Using GPAW 26.7.0 with LDA, I determine which of 10 films that contain magnesium has a surface energy of 1.77 J/m², to within 0.05 J/m², by calculating one candidate after another. Before starting, I collect the known mean nearest-neighbour distance of each candidate from earlier calculations in a table.

```
candidate       crystal structure    film  mean nearest-neighbour distance (Å)
MgZnF4(100)                  Cmmm   6.5 Å                               1.9217
LiMg2Sn(010)                   Cm   8.3 Å                               2.8666
MgO(001)                rock salt  10.4 Å                               2.0754
YMgGa(10-10)                P-62m  12.3 Å                               2.8084
LiMg2Ga(110)              Heusler   4.6 Å                               2.7954
MgGeO3(11-20)                 R-3   9.8 Å                               1.8715
MgS(10-10)               wurtzite  10.5 Å                               2.3651
MgZnSe2(11-20)                R3m   6.1 Å                               2.4006
MgSiO3(001)                  Pnma   9.5 Å                               1.8038
MgZn2S3(010)                   Cm   5.7 Å                               2.2671
```

Guide for the search: among films that contain magnesium, earlier results show that a larger mean nearest-neighbour distance mostly comes with a lower surface energy.

For the first candidate, YMgGa(10-10), the result is 1.52 J/m². The value is below the target. I move to LiMg2Ga(110), whose mean nearest-neighbour distance is smaller (2.7954 Å), and obtain 0.71 J/m². The result for LiMg2Ga(110) moved away from the target, against the rule of thumb. The mean nearest-neighbour distance is clearly not all that counts. I continue the search. With the result below the target, I go to a smaller mean nearest-neighbour distance and calculate MgZnF4(100) (1.9217 Å). It gives 0.66 J/m². With MgZnF4(100), the value moved away from the target. This shows that the mean nearest-neighbour distance is not the only thing that counts. I continue. With the result below the target, I go to a smaller mean nearest-neighbour distance and calculate MgSiO3(001) (1.8038 Å). It gives 1.76 J/m². This is the crystal sought. The search is complete.